The question is simple to state: what pressure gives TiIr3 (Cu3Au type) a volume per atom of 13.786 Å³, to within 0.020 Å³? Calculations with PBEsol in CP2K 2026.2 provide the answer. The settings at which I am able to carry out runs are 0, 2, 4, 6 and 8 GPa.

I begin at 0 GPa, which gives 14.076 Å³. My result is too high at this point. Since pressure lowers the volume per atom, the next setting should be 2 GPa. It gives 13.992 Å³. A straight line through the last two runs reaches the target at about 6.9 GPa. The nearest setting available is 6 GPa, which gives 13.832 Å³. From the last two runs, a straight line suggests about 7.2 GPa. I take 8 GPa, the nearest available setting, which gives 13.756 Å³. No setting meets the tolerance. The target of 13.786 Å³ lies between the results for 6 GPa and 8 GPa, which are neighbours, but neither is close enough. The closest is 8 GPa, with 13.756 Å³. A straight line between the two results reaches the target at about 7.2 GPa.

Here, in the order in which I made them, are all the runs discussed so far.

```
pressure (GPa)	volume per atom (Å³)
0	14.076
2	13.992
6	13.832
8	13.756
```